Finding the biaxial strain in the (001) plane that gives Ta4Al11Ni (C222) a chosen in-plane stress

Suppose we need the in-plane stress of Ta4Al11Ni (C222) to be 3.875 GPa, within 0.500 GPa. We find the biaxial strain in the (001) plane that achieves this by calculating with SevenNet-0 in SevenNet 0.13.0 at one setting after another. Runs were not possible at arbitrary settings. We could use -2, -1, +1 and +2 % and no others.

The first run, at -1 %, gives -2.449 GPa. The result so far is too low. Since more stretching needs more tensile stress, the next setting should lie on the side that corrects this, so we ran +1 %, which gave 2.152 GPa. The last two runs define a straight line, and it meets the target at about +1.7 %. Since +2 % is the nearest setting we can use, we run there and find 4.176 GPa. This result meets the target within the tolerance, so we stopped the search at this point.